The task is to find the biaxial strain in the (0001) plane at which the density of Ta2C (CdI2 type) reaches 15.190 g/cm³, to within 0.040 g/cm³. Calculations with PET-OMat-S in UPET 0.3.1 are used to answer it. Calculations can only be run at the following settings: -2, -1, 0, +1 and +2 %.

The first run, at +2 %, gives 14.455 g/cm³.

The result stands too low, and stretching a crystal usually lowers its density. On that basis +1 % is chosen next and gives 14.650 g/cm³.

The last two runs, joined by a straight line, point to about -1.8 %. The run at -2 %, the nearest available, gives 15.267 g/cm³.

With the target bracketed by -2 % and +1 %, the next run was made at 0 %: 14.851 g/cm³.

The results at -2 % and 0 % straddle the target. A run at -1 %, in between, gives 15.056 g/cm³.

No available setting is acceptable. The results for -2 % and -1 %, adjacent in the range, lie either side of the target of 15.190 g/cm³ but both outside tolerance. -2 % gives the nearer value, 15.267 g/cm³, and linear interpolation suggests about -1.6 %.